## Finding the pressure at which InCuAgSn (Pm) has the wanted lattice parameter a

The question for InCuAgSn (Pm) is at which pressure its lattice parameter a reaches 5.45 Å, within 0.01 Å. We answer it with PBEsol calculations in VASP 6.6.1. The setup allows runs at 0, 1.5, 3, 4.5 and 6 GPa only, and nothing in between.

Our first calculation was done at 0 GPa. It gives 5.48 Å. Our current value was too high. Physics helps here: pressure usually shortens the lattice parameters. That fixes the side of the next setting, 3 GPa, and the run there gave 5.42 Å.

A straight line through the last two runs reaches the target at about 1.5 GPa. The nearest setting available is 1.5 GPa, and it gives 5.45 Å. That result falls inside the tolerance, and the search ends after three runs.